Finding the pressure that gives AlGa7N8 (Cm) a chosen lattice parameter c

The aim is a lattice parameter c of 5.520 Å for AlGa7N8 (Cm), within 0.004 Å, and the setting to vary is the pressure. Each run is a CHGNet 0.3.0 calculation in the chgnet package. The runs I have available cover 0, 2, 4, 6 and 8 GPa and nothing in between.

Starting at 0 GPa, I find 5.559 Å.

The current result is too high. I use the fact that pressure usually shortens the lattice parameters, so 4 GPa is the natural next step. It gives 5.519 Å. That meets the target: at 4 GPa the value is 5.519 Å, and it took two runs.